## Finding the strain along [11-20] under uniaxial stress at which Zr2HfSe3S3 (P3m1) reaches a target minimum direct gap

The aim here is to find the strain along [11-20] under uniaxial stress at which the minimum direct gap of Zr2HfSe3S3 (P3m1) equals 1.08 eV to within 0.02 eV. The calculations use r2SCAN+D3(BJ) as implemented in GPAW. Calculations are available only at -4.5, -3, -1.5 and 0 %.

The search starts at 0 %, where the result is 1.54 eV. A value that is too high at the extreme setting of the range leaves only one direction open. The search continued with -1.5 % and obtained 1.40 eV. From a linear estimate through the last two points, the target lies at about -4.9 %. The next run therefore uses -4.5 % and gives 1.07 eV. This meets the target 1.08 eV within the tolerance, and no further run is needed.